### Selecting from films with (010) faces by ionisation energy

Which of 16 films with (010) faces has an ionisation energy of 7.82 eV, within 0.08 eV? The ionisation energy is calculated with PBEsol+D3(BJ) in GPAW, one candidate at a time. The structures were relaxed with a different method, PBEsol, before these calculations.

Earlier calculations give the band gap for each candidate, as listed below.

| candidate | crystal structure | film | band gap (eV) |
|---|---|---|---|
| MgCdSe2(010) | Pmn2_1 | 8.5 Å | 2.117 |
| Ga3SbAs2(010) | Imm2 | 18.5 Å | 0.551 |
| Al2GaAsP2(010) | Imm2 | 17.6 Å | 0.870 |
| In3SbAsP(010) | Imm2 | 8.7 Å | 0.725 |
| Ga2InAsP2(010) | Imm2 | 4.0 Å | 1.200 |
| CaF2(010) | – | 7 Å, F at the surface | 6.650 |
| GeTe2O6(010) | P2_1/c | 6.9 Å | 2.641 |
| Al2In2BAs5(010) | Cm | 7.9 Å | 0.841 |
| ZnCd2SeS2(010) | Imm2 | 6.1 Å | 1.675 |
| Al3InAs4(010) | Cm | 10.2 Å | 0.761 |
| CsPbBr3(010) | Pnma | 9.1 Å | 3.147 |
| CaH2(010) | Pnma | 7.1 Å | 2.959 |
| Zn3HgS4(010) | Cm | 7.7 Å | 2.000 |
| Ca2HF3(010) | – | 7 Å, H at the surface | 4.656 |
| Li5BrCl4(010) | Immm | 5.1 Å | 5.399 |
| BaCSNCl(010) | P2_1/m | 9.1 Å | 3.949 |

Earlier results for films with (010) faces show that those with a larger band gap mostly have a higher ionisation energy. This guides the choice of the next candidate.

For a start, CsPbBr3(010) is taken. Its ionisation energy is 5.90 eV.

The value lies below the target, so the next candidate needs a larger band gap. CaF2(010), with 6.650 eV, gives 7.86 eV.

That settles it: this is the crystal that was looked for.